### A screen of crystals that contain germanium for a given maximum zone-centre phonon frequency without LO shift

Which of 12 crystals that contain germanium has a maximum zone-centre phonon frequency without LO shift of 375 cm⁻¹, within 20 cm⁻¹? We calculate the maximum zone-centre phonon frequency without LO shift for one candidate at a time, with PET-OMAD-S in UPET 0.3.1.

The known values of the mean atomic mass are these:

| candidate | mean atomic mass (u) |
|---|---|
| GeBiAsTe4 (I-4m2) | 124 |
| TiVGe4 (F222) | 65 |
| Cs2Ge2BrCl5 (Cmmm) | 67 |
| TaNbSi2Ge2 (Cm) | 79 |
| Au2Ge2Te5 (P-3m1) | 131 |
| Si4GeSnP8 (Pm) | 39 |
| HfGeS (P4/nmm) | 94 |
| TaWSi2Ge2 (C2/m) | 94 |
| Si4GeSnN8 (Pm) | 30 |
| SiGe4Sn (C2) | 73 |
| TiNbGe4 (F222) | 72 |
| SiGe3 (P-3m1) | 61 |

Earlier results hold a useful hint for crystals that contain germanium. Those with a higher mean atomic mass tend to have a lower maximum zone-centre phonon frequency without LO shift. So the mean atomic mass guides the search.

We start with TaNbSi2Ge2. The result is 307 cm⁻¹. The result is too low. A crystal with a lower mean atomic mass should help. We choose TiNbGe4, at 72 u, and get 295 cm⁻¹. Against the rule of thumb, TiNbGe4 takes us away from the target. The mean atomic mass is not the only factor. The search continues. Since the value is too low, TiVGe4 follows, with its lower mean atomic mass of 65 u. The result is 331 cm⁻¹. Linear estimate puts the mean atomic mass at about 56 u, so SiGe3 (61 u) is next. It gives 388 cm⁻¹. This crystal meets the target of 375 cm⁻¹. The search ends after four runs.